Finding the volume per atom that gives CaF2 (fluorite) a target pressure

Find the volume per atom for which the pressure of CaF2 (fluorite) is -3.2 GPa, to within 0.3 GPa. The pressure comes from SVWN5 calculations in VASP 6.6.1. The available settings are 12.764, 13.036, 13.308 and 13.579 Å³. There are no runs at any other setting.

The first run is at 13.308 Å³ and gives -4.8 GPa. Current value: too low. The physics says that a smaller volume means a higher pressure, so the next setting is 13.036 Å³, and it yields -3.0 GPa. Inside the tolerance. The search finishes after two runs.